Using GPAW with GLLB-SC, we calculate the band gap of 9 crystals of space group P2_1/c one at a time, until one reaches 2.73 eV within 0.20 eV. The crystal structures used here had been relaxed beforehand with HSE06+D3. Below, the candidates are listed with their mean atomic mass, which we know beforehand.

| candidate | mean atomic mass (u) |
|---|---|
| GeSe2 | 76.9 |
| H3SeC4 | 16.3 |
| GeSeS | 61.2 |
| HC5SIO | 26.2 |
| SiS2 | 30.7 |
| HgH6C2 | 25.6 |
| GeS2 | 45.6 |
| MgH6C2 | 6.0 |
| ZnH6C2 | 10.6 |

The choice is guided by what earlier results show for crystals of space group P2_1/c. Within this group, a higher mean atomic mass mostly comes with a smaller band gap. We start the search with GeSeS and obtain 3.03 eV. Since the value is too high, the next candidate should have a higher mean atomic mass. We take GeSe2, with 76.9 u, which gives 2.72 eV. Since this falls within the tolerance, this crystal is the answer, found after two runs.